Biaxial strain in the (001) plane needed to reach a target band gap in MnZnTe2 (P-4m2)

Using PBEsol in GPAW, we determine at which biaxial strain in the (001) plane the band gap of MnZnTe2 (P-4m2) comes to 1.089 eV, within 0.001 eV. Calculations are available only at the following settings: -1.5, -0.75, 0, +0.75 and +1.5 %.

Run one is made at 0 %. It gives 1.079 eV. The value is below the target. One run alone does not show the direction, so we try +0.75 % next and obtain 1.086 eV. The last step went the right way but not far enough, so the next run goes further, to +1.5 %. It gives 1.089 eV. This meets the target within the tolerance, and the search stops after three runs.